At which pressure does the lattice parameter a of Al4Ni2W3 (C222) reach 4.7136 Å, within 0.0050 Å? We answer this with PET-OMat-S calculations in UPET. The settings you can choose from are 0, 2.5, 5 and 7.5 GPa, and nothing in between can be run.

Our first run is at 7.5 GPa. The result is 4.6564 Å. The current value is too low. We know that pressure usually shortens the lattice parameters. That points to 5 GPa as the next setting, and it gives 4.6775 Å. From a straight line through the last two points, the target should lie near 0.7 GPa. The closest setting we can use is 0 GPa, and there the result is 4.7237 Å. Since the results at 0 GPa and 5 GPa bracket the target, we try 2.5 GPa, which lies between them, and get 4.6998 Å. So 0 GPa and 2.5 GPa bracket the target of 4.7136 Å, yet neither result is close enough. The nearer one is 0 GPa, giving 4.7237 Å. If we draw a straight line between the two results, it reaches the target at roughly 1.1 GPa.